Finding a crystal with a given Debye temperature among crystals that contain mercury

Using LDA in SIESTA, we calculate the Debye temperature of 9 crystals that contain mercury one at a time until we find one that reaches 170.99 K within 2.00 K.

The mean atomic mass of each candidate is known beforehand and is listed below.

```
candidate,structure,mean atomic mass (u)
ZnCdHgSe3,P3m1,102.55
Hg6TeS5,P31m,124.29
MgHgS2,P3m1,72.25
Cd2HgSeS2,P3m1,94.75
HgS,wurtzite,116.33
MgCd2HgTe4,I-4,120.01
Zn2HgS3,R3m,71.25
MgHg2S3,P3m1,86.94
AlCdAgHgTe4,I-4,119.78
```

Since earlier results for crystals that contain mercury mostly pair a higher mean atomic mass with a lower Debye temperature, we can use the mean atomic mass to steer the search among these candidates.

Beginning with Hg6TeS5, we find a Debye temperature of 141.56 K. Since the value is too low, the search turns to a lower mean atomic mass, choosing ZnCdHgSe3 (102.55 u). It gives 163.60 K. If we draw a straight line through the last two results, the target falls at a mean atomic mass of roughly 95.26 u. The closest remaining candidate is Cd2HgSeS2, at 94.75 u, which yields 172.67 K. That falls within the tolerance, so the search ends here with this crystal after three runs.